**Pressure as a means of fixing the band gap of ZrSiO4 (R-3m)**

Aim: to find the pressure at which the band gap of ZrSiO4 (R-3m) reaches 3.85 eV, within 0.01 eV. Method: PBE calculations in Quantum ESPRESSO. The protocol allows calculations at 0, 2, 4 and 6 GPa and at no intermediate or further settings.

The first run is made at 0 GPa and gives 3.94 eV.
The first run used an end setting of the range and its result was too high, so only settings on one side remain. The next is 2 GPa, which gives 3.85 eV.
The result agrees with the target of 3.85 eV to within the tolerance, so the search is complete after two runs.